Our goal is a crystal with an ionisation energy of 8.282 eV, within 0.060 eV, chosen from 11 single layers that contain bromine. The calculations use HSE06 in VASP 6.6.1, and we run them for one candidate at a time. These calculations did not relax the structures themselves. The structures had already been relaxed with PBE. Here are the candidates together with their band gaps, taken from earlier calculations.

```
candidate     band gap (eV)
CuBr                    3.2
HfBrN                   3.2
ZnCdBr4                 4.5
SrCdBr4                 4.4
LiAlBr4                 4.4
LaGdBr6                 5.5
Mg2SnBr6                3.8
CdHgBr4                 3.2
SrCa3Cd4Br16            4.6
LiGaBr4                 3.3
CrBr3                   3.0
```

Earlier results for single layers that contain bromine show that those with a larger band gap mostly have a higher ionisation energy as well. We can use this to guide our choice among the candidates.

Our first choice is LiGaBr4, and the calculation gives 7.870 eV. Too low, so next comes Mg2SnBr6 with a larger band gap of 3.8 eV, giving 6.980 eV. With Mg2SnBr6, the value went the wrong way, even though the rule of thumb suggested otherwise. This shows that the band gap alone does not decide the result. The search goes on. Since the value is too low, a crystal with a larger band gap is chosen next. This is LaGdBr6, with 5.5 eV, and it gives 8.513 eV. To bring the value down, a crystal with a smaller band gap is needed. SrCa3Cd4Br16, with a band gap of 4.6 eV, gives 8.279 eV. This matches the target of 8.282 eV, so this crystal is the one we were looking for. The search took four runs.